# Matching a set elastic constant C33 within a group of crystals of space group I-4m2 that contain silicon

We look among 12 crystals of space group I-4m2 that contain silicon for an elastic constant C33 of 262 GPa within 4 GPa, calculating one candidate after another with PET-OMat-S in UPET 0.3.1. Earlier calculations give the mean nearest-neighbour distance of each candidate:

| candidate | mean nearest-neighbour distance (Å) |
|---|---|
| VSi2BiO8 | 1.738 |
| Si4PbC5 | 1.943 |
| Si2SnC3 | 1.958 |
| YCoIrSi2 | 2.495 |
| HfTiCoSi2 | 2.467 |
| Si4SnC5 | 1.932 |
| HfCoNiSi2 | 2.380 |
| Ni3Pt3Si2Ge | 2.401 |
| TiFePdSi2 | 2.420 |
| Si4GeC5 | 1.906 |
| ZrTaCoSi2 | 2.500 |
| NbSi2C3 | 1.940 |

In earlier results for crystals of space group I-4m2 that contain silicon, mean nearest-neighbour distances and elastic constants C33 mostly move in opposite directions, a larger mean nearest-neighbour distance going with a lower elastic constant C33. This guides the choice.

1. The first candidate is HfCoNiSi2, with an elastic constant C33 of 276 GPa.
2. Too high, hence HfTiCoSi2, with mean nearest-neighbour distance 2.467 Å, which is larger. It gives 261 GPa.

This matches 262 GPa within the tolerance, so this crystal is the one looked for.